# Looking for the biaxial strain in its plane that gives W2TeSe3 (single layer) the wanted effective electron mass

Goal for W2TeSe3 (single layer): find the biaxial strain in its plane at which its effective electron mass reaches 0.332 mₑ, within 0.006 mₑ. We calculate this with PBE in GPAW 26.7.0. The available settings are limited to 0, +0.8, +1.6 and +3.2 %, and the answer must be sought among these.

Run 1 at +3.2 % gives 0.307 mₑ. First run was at the edge of the available settings, and the value fell short. That leaves only settings on one side to try. Running +0.8 % next: 0.355 mₑ. The linear estimate says about +1.95 %. We ran the nearest available setting, +1.6 %, and got 0.329 mₑ. Close enough to 0.332 mₑ, so we're done.

Below is the full list of runs described above, kept in run order.

```
strain (%)	electron mass (mₑ)
3.2	0.307
0.8	0.355
1.6	0.329
```